I searched for the biaxial strain in the (001) plane that gives Sr3Ge2As4 (P2_1/c) a mean nearest-neighbour distance of 2.6685 Å, accepting a deviation of 0.0010 Å. All runs used PBEsol with VASP. Calculations can only be run at the following settings: -2, -1, 0, +1 and +2 %.

At −2 %, the calculation gives 2.6543 Å.

Because stretching a crystal usually moves its atoms apart, and the current value is too low, the appropriate next step is −1 %. The run there gives 2.6604 Å.

Drawing a straight line through the two most recent points puts the target near +0.3 %, so the next run is at 0 %, the closest setting available, and it yields 2.6659 Å.

Still short of the target, though moving the right way. A run further along, at +1 %, gave 2.6707 Å.

The search ends without a suitable setting. The target of 2.6685 Å lies between the results for 0 % and +1 %, which are neighbouring settings, but neither result falls within the tolerance. The closer of the two is +1 %, with 2.6707 Å. A linear interpolation between the two results reaches the target at roughly +0.5 %.